Which of 9 crystals of three elements has a mean nearest-neighbour distance of 2.17 Å, within 0.04 Å? Candidates are calculated one at a time with PBE in the unnamed plane-wave code.

The mean atomic mass of each candidate is already known:

```
candidate,structure,mean atomic mass (u)
NiCuSi4,R-3m,39.1
YbBiSb,Amm2,167.9
ZrZnO3,C2/m,40.9
GaCuTe2,I-42d,97.1
AgHgPd2,C2/m,130.3
ZrWO5,P1,50.7
VWN2,P3m1,65.7
ZrTi3Si8,Cm,38.3
CsYZn8,C2/m,74.5
```

Earlier results for crystals of three elements indicate that those with a higher mean atomic mass mostly have a larger mean nearest-neighbour distance, and the search uses this. The first candidate is AgHgPd2, with a mean nearest-neighbour distance of 2.85 Å. Next, with a lower mean atomic mass: VWN2 (65.7 u), giving 1.90 Å. The last two results give a linear estimate of about 84.1 u for the mean atomic mass, so CsYZn8, at 74.5 u, is next. It gives 2.76 Å. After three runs, the search stops with no crystal found. The results and the guiding rule place the required mean atomic mass between 65.7 u and 74.5 u. None of the remaining candidates lies there, and the nearest value obtained is 1.90 Å, for VWN2.